### Adjusting the biaxial strain in the (0001) plane to obtain a target in-plane stress for Zr4CN3 (R-3m)

The question addressed here was at which biaxial strain in the (0001) plane the in-plane stress of Zr4CN3 (R-3m) would equal 5.0 GPa to within 1.0 GPa. It was answered with PBEsol calculations in VASP 6.6.1. The grid of settings comprised -2.4, -1.2, +1.2 and +2.4 % only.

A first calculation was made at -2.4 % and gave -12.8 GPa. The result was too low. It is known that more stretching needs more tensile stress. The search therefore moved to +1.2 %, and this run gave 5.7 GPa. The value was within the tolerance, and the search was complete after two runs. An interpolation of the results indicated that exactly 5.0 GPa would be obtained at roughly +1.06 %.